Which of 8 crystals of space group P4/mcc that contain arsenic reaches a lattice parameter c of 5.161 Å within 0.040 Å? I address this with PBE calculations in VASP, one candidate after another.

For guidance, the table below gives the known mean atomic mass of each candidate.

```
candidate	mean atomic mass (u)
V4PdAs	64.2
MnMo4As	85.6
Dy4NiAs	130.6
Ti4MnAs	53.6
Zr4MnAs	82.5
Hf4MnAs	140.6
Er4NiAs	133.8
V4CuAs	57.0
```

For crystals of space group P4/mcc that contain arsenic, earlier results indicate that the lattice parameter c is mostly larger where the mean atomic mass is higher. This guides my choice.

1. For the first candidate, Hf4MnAs, the calculation gives 5.713 Å.
2. The value lies above the target, so I select MnMo4As, with a lower mean atomic mass of 85.6 u. I find 5.134 Å.

This crystal is the one sought, as its value is close enough to 5.161 Å to meet the tolerance.